At which biaxial strain in the (100) plane does the volume per atom of BaBiO3 (C2/m) come to 17.269 Å³, within 0.040 Å³? Calculations with PBE in VASP 6.6.1 answer this. For this exercise, the available settings are limited to 0, +1, +2 and +3 %.

Starting at 0 %, the result is 17.068 Å³.
So far the result is too low, and it is known that stretching a crystal usually gives it more volume. The search therefore continues with +1 % and obtains 17.296 Å³.
With this, the result is within the tolerance and we stop after two runs.